**Finding the pressure that gives Ba2SrO3 (P-3m1) a set density**

At which pressure does Ba2SrO3 (P-3m1) reach a density of 6.07 g/cm³, within 0.01 g/cm³? PBEsol calculations in SIESTA answer this. The search is restricted to the settings 0, 1, 2, 3 and 4 GPa.

Start at 0 GPa, which gives 5.81 g/cm³. Because pressure raises the density, a value that is too low calls for 2 GPa. Result: 5.95 g/cm³. The last two runs, joined by a straight line, point to about 3.7 GPa. At 4 GPa, the closest available, the result is 6.07 g/cm³. This meets the target: 4 GPa gives 6.07 g/cm³, after three runs.